The target is a uniaxial stress of −0.8 GPa for Ga2CdS4 (spinel), with a tolerance of 0.1 GPa. We vary the strain along [001] under uniaxial stress and compute each setting with MACE-MPA-0+D3(BJ) in MACE. The setup permits runs at -2.4, -1.2, +1.2 and +2.4 %. No intermediate or further settings enter the calculation.

Starting at +1.2 %, we find 0.4 GPa.

The current value is too high. Since more stretching needs more tensile stress, the search moves to −2.4 %, which gives −0.8 GPa.

That meets the tolerance, so no further run is needed.